At what biaxial strain in the (001) plane does the band gap of ZnBeTe2 (P-4m2) come to 2.769 eV, to within 0.020 eV? I looked for it with TASK, run in GPAW 26.7.0. The structures were not relaxed with the method used here. That step was done with PBEsol. The settings available to me are -1.5, -0.75, 0, +0.75 and +1.5 %, and nothing in between.

At 0 %, the first result is 2.592 eV. This is too low. I needed a second point to see the direction. At +1.5 % I get 2.772 eV.

That is within the tolerance, so the search stops here. For exactly 2.769 eV, interpolation between the runs gives about +1.475 %.